Matching a target mean nearest-neighbour distance within a set of crystals of space group C2/m

Among 13 crystals of space group C2/m, one with a mean nearest-neighbour distance of 1.997 Å, within 0.050 Å, was searched for by calculating candidates one by one with PBEsol in VASP 6.6.1.

Each candidate's mean atomic mass, known in advance, appears in the table below.

| candidate | mean atomic mass (u) |
|---|---|
| Pb5Te4S | 157.8 |
| Cu2As2O7 | 35.4 |
| Cu3AuSn4 | 107.8 |
| Sc3Ga2InN6 | 39.4 |
| NbMo5N6 | 54.7 |
| SrScFe4Ge4 | 64.6 |
| TaSb2 | 141.5 |
| InSb | 118.3 |
| Pb5TeSe4 | 147.9 |
| Hf3Ti2NbN6 | 67.3 |
| ZrSiGe2O8 | 32.7 |
| Sn4TeSe2S | 99.1 |
| Li2HF | 8.5 |

The choice of the next candidate was based on earlier results for crystals of space group C2/m, in which a higher mean atomic mass mostly accompanies a larger mean nearest-neighbour distance. We began with Sn4TeSe2S, whose mean nearest-neighbour distance comes out as 2.951 Å. Being too high, the value calls for a lower mean atomic mass. For Li2HF, with 8.5 u, the result is 1.988 Å. No other candidates were needed, because this crystal meets the target of 1.997 Å within the tolerance.